### Screening crystals of three elements by minimum direct gap

Among 9 crystals of three elements, the one with a minimum direct gap of 3.412 eV, within 0.100 eV, is sought. The minimum direct gap is calculated for one candidate at a time, with HSEsol+SOC in the unnamed plane-wave code. Relaxation of the structures was done beforehand, with PBE.

The table below gives the known mean atomic mass of every candidate.

```
candidate        mean atomic mass (u)
ScAlN2 (R-3m)                      25
GaAlP2 (P-4m2)                     40
GaAlN2 (P-4m2)                     31
GaAlSb2 (P-4m2)                    85
ScInN2 (R-3m)                      47
ScGaN2 (R-3m)                      36
Mg2TeSe (P-6m2)                    64
TaBC2 (R3m)                        54
GaAlAs2 (P-4m2)                    62
```

Earlier results are available for crystals of three elements. They show that those with a higher mean atomic mass mostly have a smaller minimum direct gap, and the candidates are chosen accordingly.

For GaAlSb2, taken first, a minimum direct gap of 0.742 eV is found.

Too low a value is found. Next comes ScInN2, whose mean atomic mass is lower, at 47 u. The result is 3.408 eV.

The target of 3.412 eV is met by this crystal. The search stops here.